Biaxial strain in the (001) plane required for a target strain normal to the plane in TaWN2 (Pmm2)

We want to find the biaxial strain in the (001) plane that brings the strain normal to the plane of TaWN2 (Pmm2) to 1.0 %, within 0.1 %. The strain normal to the plane is calculated with r2SCAN, using the unnamed plane-wave code. Only the settings -1.5, -0.75, +0.75 and +1.5 % can be used for the calculations.

Starting at -0.75 %, the calculation gives 0.5 %.

With the result too low, the choice of the next setting follows from the fact that a crystal that is stretched in a plane usually gets thinner across it. Running -1.5 % gives 1.0 %.

That is within the accepted range of the target, so the search finishes here.